Tuning the density of Mn3Pt2W3 (P-6m2) by biaxial strain in the (11-20) plane

This section determines the biaxial strain in the (11-20) plane for which the density of Mn3Pt2W3 (P-6m2) is 16.38 g/cm³ within 0.05 g/cm³. All runs use PBE in CP2K. Runs are available at -3, -1.5, 0, +1.5 and +3 % and at no intermediate or further settings.

The run at 0 % is the first and gives 16.27 g/cm³.

It is known that stretching a crystal usually lowers its density. With the current value too low, this points to −1.5 % as the next setting. The run gave 16.51 g/cm³. Since −1.5 % and 0 % are neighbours and their results bracket 16.38 g/cm³ without either falling within the tolerance, no setting satisfies the search. The nearest result, 16.27 g/cm³, belongs to 0 %. By linear interpolation the target would be reached at about −0.7 %.